### Which of the crystals that contain titanium has the wanted density of states near the Fermi level

The task: among 15 crystals that contain titanium, find one with a density of states near the Fermi level of 0.84 states/eV per atom, within 0.02 states/eV per atom. Each candidate is calculated in turn with r2SCAN in GPAW 26.7.0. We start from earlier calculations. They give the following volume per atom for the candidates.

<table>
<tr><th>candidate</th><th>volume per atom (Å³)</th></tr>
<tr><td>TiH (P4_2/mmc)</td><td>9.896</td></tr>
<tr><td>TiAlWC (P-3m1)</td><td>13.450</td></tr>
<tr><td>TiTaNb2N4 (P3m1)</td><td>10.556</td></tr>
<tr><td>TiNiSiGe (Pmn2_1)</td><td>13.616</td></tr>
<tr><td>TiNbMo2 (Imm2)</td><td>16.328</td></tr>
<tr><td>TiTaSiGe (Pmmm)</td><td>15.730</td></tr>
<tr><td>HfTiCo4Ge4 (Cmmm)</td><td>14.018</td></tr>
<tr><td>TiWCN (P2/m)</td><td>9.937</td></tr>
<tr><td>TiPtSiGe (Pmc2_1)</td><td>16.104</td></tr>
<tr><td>Ti2NbAl6 (C222)</td><td>16.700</td></tr>
<tr><td>Ti3Nb3C4 (P-3m1)</td><td>12.808</td></tr>
<tr><td>Na2TiWO6 (P4/mmm)</td><td>11.535</td></tr>
<tr><td>TiAl (P2/m)</td><td>16.132</td></tr>
<tr><td>ZrTi2MoC4 (C2/m)</td><td>10.849</td></tr>
<tr><td>TiNbSi2Ge2 (C2)</td><td>15.134</td></tr>
</table>

We can use a trend here. Earlier results for crystals that contain titanium show that the density of states near the Fermi level is mostly higher where the volume per atom is larger. This points to the next candidate. First up: TiNbSi2Ge2, with a density of states near the Fermi level of 0.27 states/eV per atom. This falls short. A larger volume per atom should help, so TiNbMo2 is tried. Its volume per atom is 16.328 Å³, its result 0.83 states/eV per atom. The search ends with TiNbMo2. Its value of 0.83 states/eV per atom lies within the tolerance. Total: two runs.